At which biaxial strain in the (0001) plane does the band gap of MgSiN2 (P3m1) reach 2.71 eV, within 0.01 eV? Runs with G0W0@PBE in ABINIT 10.8.3 answer this. Geometries come from a prior relaxation with PBE. The available settings are 0, +0.5, +1 and +1.5 %. No other setting can be run.

At 0 %, the first calculation gives 2.77 eV.

The search began at the limit of the available settings, and the result there was too high. With only one direction left open, the next run took +0.5 % and returned 2.71 eV. That result is within the tolerance, and the search stops after two runs.